The target was a longitudinal speed of sound of 7.06 km/s for Sc3Al3Ga5BN12 (P31m), within 0.04 km/s, reached by varying the share of Ga replaced by In. The calculations used PET-OMat-S in UPET. Runs were possible only at 40, 60, 80 and 100 %.

The first run, at 80 %, gave 6.96 km/s. The value was below the target. With a single run the direction was unknown, so a second run followed at 60 %, giving 7.14 km/s. Results for the neighbouring settings 60 % and 80 % fell on either side of 7.06 km/s, both outside the tolerance, so no setting was found. Interpolating linearly gave about 69 %. The closest run was 60 %, with 7.14 km/s.